We search 13 single layers for one with a work function of 4.781 eV to within 0.050 eV, computing each candidate in turn with PBE in SIESTA 5.4.2. For each candidate, the mean nearest-neighbour distance is known from earlier calculations and is listed below.

```
candidate  mean nearest-neighbour distance (Å)
WTe2                                     2.792
WSnTe4                                   2.821
HfTeS                                    2.672
NbWTe4                                   2.783
TiTe2                                    2.805
TaSnS4                                   2.504
TaSnSe2S2                                2.579
NbWSe4                                   2.589
FeRhO4                                   1.915
NbMoTe4                                  2.807
CoPd5Cl2                                 2.629
Ta2SeS3                                  2.503
NbWS4                                    2.441
```

Prior data on single layers link a larger mean nearest-neighbour distance with a smaller work function in most cases. This relation directs the search. The first candidate is CoPd5Cl2, with a work function of 5.735 eV. This is too high, so a crystal with a larger mean nearest-neighbour distance follows: WSnTe4, with 2.821 Å. It gives 4.775 eV. After two runs, this crystal is identified as the one sought.